Matching the maximum zone-centre vibration frequency of KYS2 (R-3m) to a target through the share of S replaced by O

Using VASP and PBEsol, we sought the share of S replaced by O at which the maximum zone-centre vibration frequency of KYS2 (R-3m) comes to 388.28 cm⁻¹, with a tolerance of 10.00 cm⁻¹. We can run at 0, 25, 50, 75 and 100 % and at no other setting.

A first calculation at 75 % yields 457.63 cm⁻¹. This exceeds the target, but a single run cannot show the direction. At 50 %, the second run yields 439.21 cm⁻¹. Continuing in the same direction to 25 % gives 392.08 cm⁻¹, since the last step was not enough. The result is within tolerance, which ends the search after three runs.